A worked search: matching a target substitution energy among point defects in crystals that contain aluminium

Our question: among 12 point defects in crystals that contain aluminium, which one has a substitution energy of 0.4 eV, to within 0.1 eV? Each candidate is calculated separately with PBEsol in VASP 6.6.1.

From earlier calculations, we already know the distance to the site's neighbours of each candidate. They are listed here.

```
candidate	crystal structure	defect	mean distance to neighbours (Å)
Al2CdSO3	R-3m	In-doped, cell of 28 atoms	2.23
TiTaAl6	Cmmm	Sc-doped, cell of 32 atoms	2.86
GaAlAs2	P-4m2	Se-doped, cell of 32 atoms	2.55
YScAl2N4	P2/m	Mg-doped, cell of 32 atoms	2.27
AlGa2N3	Cmc2_1	Pb-doped, cell of 24 atoms	2.22
TaNbAl6	C2/m	Ga-doped, cell of 24 atoms	2.81
AlNi6Cu	P4/mmm	Zn-doped, cell of 32 atoms	2.49
Y2Al3SiSn	Cm	Sb-doped, cell of 28 atoms	2.95
Al6CoNiCu2	P3m1	Au-doped, cell of 30 atoms	2.65
Al2PN	P3m1	Ge-doped, cell of 36 atoms	2.37
AlFeBi2O6	R3	Mg-doped, cell of 40 atoms	2.06
InAlSb2	P-4m2	Ni-doped, −2.25% biaxial strain in the (001) plane, cell of 32 atoms	2.43
```

When we look at earlier results for point defects in crystals that contain aluminium, a larger distance to the site's neighbours tends to go with a lower substitution energy. That gives us a sensible way to choose.

To begin, we take Ga-doped TaNbAl6, which gives 0.0 eV.

Too low. The next candidate should have a smaller distance to the site's neighbours, so we take Au-doped Al6CoNiCu2, at 2.65 Å, and get -0.3 eV.

For Au-doped Al6CoNiCu2 the value went the wrong way, which the rule of thumb did not predict. This shows the distance to the site's neighbours is only part of the story, and the search continues. We are below the target, so we go to Se-doped GaAlAs2, whose distance to the site's neighbours of 2.55 Å is smaller. This gives 0.4 eV.

This is within the tolerance of the target, so this crystal is the one we were looking for.